**Tuning the maximum atomic spin moment of MnNi2Sn (Heusler) by biaxial strain in the (111) plane**

We looked for the biaxial strain in the (111) plane at which MnNi2Sn (Heusler) has a maximum atomic spin moment of 3.50 μB, to within 0.01 μB, using BLYP in SIESTA 5.4.2. The crystal structures had been relaxed with PBEsol before these calculations. Calculations could be set up at -1.6, -0.8, 0, +0.8 and +1.6 % and at no other settings.

We started at 0 %, which gave 3.55 μB. Too high. With only one point the direction was unclear, so we ran a second calculation at +0.8 %, which gave 3.58 μB. Drawing a straight line through the last two results put the target near -1.33 %. The closest setting we could use was -1.6 %. It gave 3.50 μB. That result met the target of 3.50 μB, and no further runs were made.

The following table lists the runs in the order in which they were done.

```
strain (%),max. spin moment of an atom (μB)
0,3.55
0.8,3.58
-1.6,3.50
```